## The density of Ta2Ni3Ru2Si8 (R3m) as a function of biaxial strain in the (0001) plane

At which biaxial strain in the (0001) plane does the density of Ta2Ni3Ru2Si8 (R3m) come to 7.251 g/cm³, within 0.005 g/cm³? We answer this with PBEsol calculations in Quantum ESPRESSO 7.5. Calculations are available only at 0, +0.5, +1 and +1.5 %.

We begin at 0 %, which gives 7.318 g/cm³. It is known that stretching a crystal usually lowers its density. As the result was too high, the search moved to +1 % and obtained 7.254 g/cm³. This value falls within the tolerance, and no further runs are needed.